The aim is to find which of 14 crystals that contain oxygen has a band gap of 1.100 eV, within 0.200 eV. The band gap is calculated for one candidate at a time with TPSS in Quantum ESPRESSO 7.5. Before the present calculations, each structure was relaxed with r2SCAN.

Each candidate's mean atomic mass is known beforehand and is given in the table below.

| candidate | structure | mean atomic mass (u) |
|---|---|---|
| TiSiN2O | Cc | 23.99 |
| SrZrAl2O6 | P4/mmm | 32.88 |
| NaZnCO3F | P-6m2 | 23.91 |
| ZrTiSi2O8 | P3 | 26.94 |
| B2O3 | P3_121 | 13.92 |
| KLaTiO4 | P4/nmm | 41.41 |
| PdO | zinc blende | 61.21 |
| ZrTiO4 | C2/m | 33.85 |
| ZnO | rock salt | 40.69 |
| Sr2TiRuO6 | I4/m | 42.02 |
| LaAlO3 | cubic perovskite | 42.78 |
| ZrTi3O8 | Pmmm | 30.23 |
| WO3 | P4/ncc | 57.96 |
| CdO | wurtzite | 64.20 |

The candidates are crystals that contain oxygen. For such crystals that contain oxygen, earlier results link a higher mean atomic mass with a smaller band gap in most cases. The choice relies on this link.

ZrTiSi2O8 is calculated first and gives 4.473 eV. The value exceeds the target, so the search moves to a higher mean atomic mass. WO3, at 57.96 u, gives 1.220 eV. After two runs, WO3 gives 1.220 eV and meets the target.